# Which strain along [100] under uniaxial stress gives LiMnTeSe (Cm) the transverse strain we want?

At which strain along [100] under uniaxial stress does the transverse strain of LiMnTeSe (Cm) reach -1.09 %, within 0.10 %? I answer this with PBEsol calculations in VASP. For this exercise, runs are possible at -3, -1.5, +1.5 and +3 % only.

At -3 %, the first result is 1.17 %. The value so far is too high. Since a crystal that is stretched in one direction usually shrinks across it, I know which side to search on, and I try -1.5 % next. It gives 0.56 %.

According to a linear estimate from the last two runs, about +2.6 % should hit the target. The nearest available choice is +3 %. It yields -1.09 %. This meets the target of -1.09 % within the tolerance, and the search stops.

The table below lists all the runs I have just described, in the order in which I made them.

| strain (%) | transverse strain (%) |
|---|---|
| -3 | 1.17 |
| -1.5 | 0.56 |
| 3 | -1.09 |